Which pressure brings the band gap of C (diamond) to 5.341 eV, within 0.006 eV? Calculations with HSE06@PBE in GPAW can answer this. These values refer to structures relaxed beforehand with PBEsol. The available settings are limited to 0, 5, 10, 15 and 20 GPa, so the answer has to be taken from among these.

At 0 GPa, the calculation gives 5.276 eV. An extreme setting was used first, and the value it produced is too low. The remaining options are all on one side, so the next run is at 5 GPa, with the result 5.308 eV. Linearly, the target would be reached at about 10.2 GPa. The nearest setting available is 10 GPa, and it yields 5.339 eV. This meets the target within the tolerance. The search is complete after three runs.